# Exercise: finding a target minimum direct gap among crystals of space group C2/c that contain nitrogen

In this exercise, the minimum direct gap of 9 crystals of space group C2/c that contain nitrogen is calculated one candidate at a time, using r2SCAN in VASP, until one comes within 0.08 eV of 2.57 eV. Earlier calculations give the mean nearest-neighbour distance of each candidate, as listed in the table below.

| candidate | mean nearest-neighbour distance (Å) |
|---|---|
| Mg3Al2N4 | 1.970 |
| SrTe2C2N2 | 1.633 |
| YWN3 | 1.925 |
| YAl2N3 | 2.023 |
| Sc3InN4 | 2.232 |
| SrC2S2N2 | 1.519 |
| YGa2N3 | 2.090 |
| YIn2N3 | 2.320 |
| YSc2N3 | 2.270 |

Among crystals of space group C2/c that contain nitrogen, a larger mean nearest-neighbour distance has mostly gone with a smaller minimum direct gap in earlier results. This helps us decide which candidate to try. Our first candidate, YWN3, gives 2.87 eV. This is too high, so the next candidate should have a larger mean nearest-neighbour distance: YAl2N3, with 2.023 Å. It gives 2.61 eV. That is within the tolerance, so the search ends here after two runs.